Which of the crystals that contain lead has the wanted volume per atom

This entry searches 10 crystals that contain lead for a volume per atom of 24.73 Å³, within 0.50 Å³. Each candidate is calculated in turn with PET-OMat-S in UPET 0.3.1. Each candidate is listed below with its mean atomic mass, which is already known.

```
candidate,mean atomic mass (u)
Si5Ge3Pb4 (P3m1),98.93
Li18Si3Pb5 (P3m1),47.89
Si3Pb (P-4m2),72.86
Hg6PbS7 (R3m),116.80
GeSnPbC (P-4m2),102.64
GePb3C2 (Pm),119.71
Ga2PbO4 (Cc),58.66
HgPbS2 (P-4m2),117.98
Cd2Pb3SeS4 (R3m),105.36
Cd2PbSe2S (Imm2),103.67
```

The choice is guided by earlier results for crystals that contain lead. In these, a higher mean atomic mass mostly comes with a larger volume per atom.

The first run is for Si5Ge3Pb4. Its volume per atom is 28.15 Å³. Too high. Si3Pb is chosen next for its lower mean atomic mass of 72.86 u. The result is 24.95 Å³. This crystal is the match. The search took two runs.